Among 11 crystals that contain gallium, a crystal with an effective hole mass of 0.336 mₑ, within 0.020 mₑ, was sought. The effective hole mass was calculated for one candidate at a time with rSCAN in GPAW.

The candidates and their band gaps, as obtained in earlier calculations, are as follows.

\begin{tabular}{lr}
\hline
candidate & band gap (eV) \\
\hline
GaBP2 (P-4m2) & 0.642 \\
LiGaS2 (I-42d) & 3.541 \\
ZnAlGaSiAs4 (I-4) & 1.595 \\
GaAlN2 (P-6m2) & 2.339 \\
YGaO3 (P6\_3/mmc) & 3.073 \\
ZnGa2SiAs4 (I-42m) & 1.250 \\
AlGa2SbAs2 (I-4m2) & 0.725 \\
Al5GaAs6 (Pmm2) & 1.772 \\
Ga2AsP (R3m) & 1.414 \\
GaP (wurtzite) & 1.724 \\
GaBSbP (P3m1) & 0.862 \\
\hline
\end{tabular}

Among crystals that contain gallium, a larger band gap has mostly gone with a larger effective hole mass in earlier results, and the selection was made accordingly. The search starts with Ga2AsP, which gives 0.168 mₑ. The value lies below the target. Al5GaAs6, whose band gap is larger at 1.772 eV, was calculated next and gives 0.241 mₑ. Connecting the last two results by a straight line gives a band gap of about 2.238 eV for the target. The next candidate, GaAlN2 (2.339 eV), gives 0.473 mₑ. The search was stopped after three runs. According to the results so far and the rule used to select candidates, the sought crystal should have a band gap in the range 1.772 eV to 2.339 eV. No untried candidate lies in this range, and the closest value obtained was 0.241 mₑ, for Al5GaAs6.